The aim was to find the biaxial strain in the (001) plane at which the density of Mg2Si (antifluorite) reached 2.069 g/cm³, within 0.004 g/cm³. This was determined by calculations with PET-MAD-S 1.6+D3(BJ) in UPET. The calculations were restricted to -2.4, -1.6, -0.8 and 0 %, and no other settings were available.

At 0 %, the initial calculation yielded 2.045 g/cm³. The current value was too low, and because stretching a crystal usually lowers its density, the search turned to the side this implied. At -0.8 % the result was 2.071 g/cm³. As this was within the tolerance, the search stopped at that point. Interpolating between the runs, the setting for precisely 2.069 g/cm³ was estimated at about -0.738 %.